**Searching among crystals of space group I4mm for a given mean nearest-neighbour distance**

The task is to find, among 12 crystals of space group I4mm, a crystal whose mean nearest-neighbour distance is 2.674 Å to within 0.030 Å. Each candidate is calculated in turn with AM05, using SIESTA 5.4.2.

The mean atomic mass of every candidate is known in advance and is given in the following table.

```
candidate	mean atomic mass (u)
SrHfCuO4	56.24
Li2TlCuO2	52.30
LaAl3Hg	84.09
WSiGe	94.85
BaHfCuO4	63.34
LaAl3Ag	65.55
BaGa3Pt	108.32
SrGa3Pt	98.37
HfWS5	74.66
MgGa3Pt	85.71
LaAl3Cu	56.68
HfSnPb2O6	80.76
```

Earlier results for crystals of space group I4mm show that those with a higher mean atomic mass mostly have a larger mean nearest-neighbour distance, and we use this to guide the choice of candidates.

1. Our first choice is SrHfCuO4. Its mean nearest-neighbour distance is 2.054 Å.
2. The result lies below the target. Following the rule of thumb, we pick a crystal whose mean atomic mass is higher, namely WSiGe (94.85 u), and obtain 2.634 Å.
3. A straight line through the last two results puts the target at a mean atomic mass of about 97.51 u. Nearest remaining: SrGa3Pt (98.37 u), which gives 2.660 Å.

With this result the search is over, because this crystal is the one being sought.